Which of 9 crystals of space group P31c has a minimum direct gap of 4.6 eV, within 0.2 eV? We calculate the minimum direct gap with PBEsol in VASP, one candidate at a time.

The volume per atom of each candidate is known from earlier calculations and is listed below.

| candidate | volume per atom (Å³) |
|---|---|
| Ge3P4 | 21.26 |
| KAlGeO4 | 15.38 |
| Si3P4 | 19.90 |
| KAlSiO4 | 14.49 |
| AlGa2Ag3S6 | 18.19 |
| Sn3N4 | 16.89 |
| KAlSnO4 | 17.39 |
| Ge3N4 | 12.44 |
| Si3N4 | 10.53 |

Among crystals of space group P31c, earlier results suggest that the minimum direct gap is mostly smaller when the volume per atom is larger. The search makes use of this trend.

First, we calculate KAlGeO4. The result is 3.8 eV. Too low. The next choice is Ge3N4, with a smaller volume per atom of 12.44 Å³, and it yields 2.3 eV. With Ge3N4, the value moved away from the target. The rule of thumb does not hold here, which means the volume per atom is not all that counts. We continue. Since the result is below the target, we look for a smaller volume per atom. Si3N4, at 10.53 Å³, gives 4.6 eV. This crystal is the one we were looking for, so the search ends after three runs.